The aim is to find the strain along [001] under uniaxial stress at which VSi (Amm2) attains a volume per atom of 13.262 Å³ (tolerance 0.004 Å³). Calculations with PBE in GPAW are used to answer this. The admissible settings are limited to -1, -0.5, 0, +0.5 and +1 %.

Starting at 0 %, the value obtained is 13.289 Å³. At this stage the result is too high. It is known that stretching a crystal usually gives it more volume. The search therefore moves to -0.5 %, where the value is 13.264 Å³. With this result inside the tolerance, the search stops.